At which strain along [100] under uniaxial stress does the volume per atom of ReW2O9 (Cmmm) reach 13.62 Å³, within 0.01 Å³? We answer this with PET-OMAD-S calculations in UPET. Only the settings -0.75, 0, +0.75 and +1.5 % are available for runs.

Starting at +1.5 %, the result is 13.65 Å³. Stretching a crystal usually gives it more volume. With the value so far too high, the search continues at +0.75 %, which yields 13.62 Å³. This is within the tolerance, so the search ends.